Which pressure brings the density of states near the Fermi level of Ti (bcc) to 1.921 states/eV per atom, give or take 0.040 states/eV per atom? The answer comes from PBE calculations in Quantum ESPRESSO 7.5. Results are available for 0, 5, 10 and 20 GPa, and nowhere in between.

First, at 0 GPa: 2.317 states/eV per atom. A first run at the edge of the range gave a value that was too high. Because settings remain on one side only, 5 GPa is tried next. It gives 2.167 states/eV per atom.

A linear estimate from the previous two runs gives about 13.2 GPa. Next comes 10 GPa, the nearest available setting, with 2.042 states/eV per atom. Still short of the target, though in the right direction. Going on to 20 GPa gives 1.843 states/eV per atom. Between 10 GPa and 20 GPa, two neighbouring settings, the results bracket 1.921 states/eV per atom, but neither is within the tolerance. 20 GPa is the nearer of the pair and gives 1.843 states/eV per atom. Drawing a straight line between the two results suggests that the target would be reached at about 16.1 GPa.